Using ABINIT with PBEsol, we vary the biaxial strain in the (001) plane for GaP (zinc blende) until its minimum direct gap comes to 1.91 eV, within 0.01 eV. The available runs cover -3, -2, -1 and 0 % and no other settings.

The search begins at 0 %, which gives 1.77 eV. Run one was made at the edge of the available settings. Its value was too low, which leaves settings on one side only. Setting -2 % comes next and gives 1.87 eV.

Drawing a straight line through the last two points gives about -2.8 %. The nearest setting we can use, -3 %, yields 1.91 eV. With this, the target is met and the search is complete.